## Screening crystals that contain rhodium for a given Fermi velocity

Which of 10 crystals that contain rhodium has a Fermi velocity of 4.890 ×10⁵ m/s, within 0.100 ×10⁵ m/s? The Fermi velocity is calculated with rev-vdW-DF2 in CP2K 2026.2, one candidate at a time. For every candidate the mean atomic mass is known in advance. It is given in the table below.

| candidate | mean atomic mass (u) |
|---|---|
| HfRh3 (Cu3Au type) | 121.8 |
| AlRh (CsCl type) | 64.9 |
| CuRh2Sn (Heusler) | 97.0 |
| Li2InRh (F-43m) | 57.9 |
| LiIn2Rh (Heusler) | 84.9 |
| AlRh (NiAs type) | 64.9 |
| Li2GaRh (F-43m) | 46.6 |
| Li2AlRh (F-43m) | 35.9 |
| TaRh3 (Cu3Au type) | 122.4 |
| Al3Rh (Cu3Au type) | 46.0 |

Earlier results for crystals that contain rhodium show that those with a higher mean atomic mass mostly have a lower Fermi velocity. This guides the choice of the next candidate. The first candidate is HfRh3, with a Fermi velocity of 4.214 ×10⁵ m/s. Below the target. Next is LiIn2Rh, with a mean atomic mass of 84.9 u, which is lower. The calculation gives 8.510 ×10⁵ m/s. That is above the target, so the next candidate has a higher mean atomic mass: CuRh2Sn, at 97.0 u. It gives 4.921 ×10⁵ m/s. That matches the target 4.890 ×10⁵ m/s within the tolerance, and the search ends after three runs.